## The lattice parameter b of Sc2Al3B3N8 (Pm) and the pressure that delivers it

The question is simple: for which pressure does the lattice parameter b of Sc2Al3B3N8 (Pm) come to 2.965 Å, within a margin of 0.002 Å? Calculations with PBEsol in VASP 6.6.1 supply the answer. Only certain settings are open to the calculations here, namely 0, 2, 4 and 8 GPa.

Starting at 0 GPa, we obtain 2.989 Å.
So far the value is too high. Since pressure usually shortens the lattice parameters, the next setting to try is 2 GPa, which gives 2.976 Å.
If the last two results are joined by a straight line, the target lies at about 3.7 GPa. The nearest setting available, 4 GPa, gives 2.964 Å.
The result is within the tolerance, so the search finishes after three runs.